The band gap is calculated with PBE0 in VASP 6.6.1 for one candidate at a time, until one of 9 crystals of space group I-4 gives 2.91 eV within 0.08 eV. The calculations were based on structures previously relaxed with PBEsol.

The following table gives the mean atomic mass of each candidate, known in advance.

| candidate | mean atomic mass (u) |
|---|---|
| Al2CuAgSe4 | 67.66 |
| Y2AlGaN4 | 41.32 |
| LaScAlBiO6 | 51.58 |
| Mg2SiSnP4 | 39.91 |
| Mg2SiSnN4 | 31.43 |
| Mg2SiSnSb4 | 85.31 |
| AlInAg2Se4 | 84.18 |
| MgCdSi2As4 | 61.57 |
| Mg2SiSnAs4 | 61.89 |

Among crystals of space group I-4, a higher mean atomic mass has mostly been found together with a smaller band gap in earlier calculations, and the search is guided accordingly.

A band gap of 3.01 eV is obtained for Mg2SiSnP4, the first candidate. The result is too high. Y2AlGaN4, whose mean atomic mass is higher at 41.32 u, follows and gives 4.53 eV. Contrary to the rule of thumb, Y2AlGaN4 lies further from the target, which shows that the mean atomic mass alone does not decide. The search goes on. Since the value is too high, AlInAg2Se4 is calculated next for its higher mean atomic mass of 84.18 u. The result is 2.24 eV. A linear estimate from the last two results places the target near a mean atomic mass of 71.64 u. The closest remaining candidate, Al2CuAgSe4 at 67.66 u, yields 2.86 eV. This matches 2.91 eV within the tolerance, so the search is concluded with this crystal.